## Selecting a crystal from the crystals of space group P6_3/mmc by its c-axis Drude plasma energy

To find a crystal among 12 crystals of space group P6_3/mmc with a c-axis Drude plasma energy of 1.4 eV (within 0.2 eV), candidates were calculated one after another at the PBEsol level using the unnamed code. Earlier calculations provide the volume per atom for every candidate, as summarized below.

| candidate | volume per atom (Å³) |
|---|---|
| LaZnSi | 21.7 |
| LiLaSi | 22.4 |
| TiGe | 20.8 |
| Ti2In | 17.9 |
| ReB2 | 9.0 |
| LaGaAu | 22.8 |
| Sc2Al | 20.7 |
| NaCuSi | 19.5 |
| SrIrAs | 22.7 |
| Sc2Ge | 19.0 |
| SrIn2 | 28.6 |
| Ga2Re | 15.8 |

Among crystals of space group P6_3/mmc, a larger volume per atom has mostly gone with a lower c-axis Drude plasma energy in earlier results, and the choice of candidates is guided by this.

1. The search starts with Ti2In, which yields a c-axis Drude plasma energy of 4.6 eV.
2. As the result is too high, SrIrAs was taken next because of its larger volume per atom, 22.7 Å³, and it gives 1.9 eV.
3. On a linear estimate from the two most recent results, the target corresponds to a volume per atom near 23.6 Å³. The closest remaining candidate is LaGaAu, at 22.8 Å³. Its result is 5.6 eV.
4. Contrary to the rule of thumb, the result for LaGaAu moved away from the target, which shows that the volume per atom alone does not determine the outcome. With the result above the target, we turned to SrIn2, whose volume per atom of 28.6 Å³ is larger, and found 1.5 eV.

The search therefore ends with this crystal, which is the one that was sought.